It is to be determined which of 8 gold-doped crystals that contain tellurium reaches a substitution energy of 0.782 eV, with a tolerance of 0.040 eV. The calculations are run one candidate at a time in VASP, with PBEsol. Values of change in volume per atom, known for each candidate from previous calculations, are summarised in the following table.

```
candidate    crystal structure                      defect  change in volume (%)
Cd4TeSeS2                 P3m1  Au-doped, cell of 32 atoms                -1.076
Mg2HgTe2Se               I-4m2  Au-doped, cell of 30 atoms                -0.949
Hg2TeSe                   P3m1  Au-doped, cell of 36 atoms                -1.193
ZnCd3Te4                 P-43m  Au-doped, cell of 32 atoms                 0.159
BeTeO4                     I-4  Au-doped, cell of 30 atoms                 6.620
CdCuAgSiTe4                I-4  Au-doped, cell of 40 atoms                -0.997
HgCdTe2                   P3m1  Au-doped, cell of 36 atoms                -1.109
PdTe                 NiAs type  Au-doped, cell of 32 atoms                 0.918
```

The candidates were chosen with the help of a trend seen in earlier results for gold-doped crystals that contain tellurium: where the change in volume per atom is larger, the substitution energy is mostly higher as well.

1. First, Au-doped Cd4TeSeS2 is tried, giving 1.859 eV.
2. The value lies above the target, and a candidate with a smaller change in volume per atom is taken: Au-doped Hg2TeSe (-1.193 %), which gives 0.787 eV.

With this, the sought crystal is found, and no further candidates were calculated.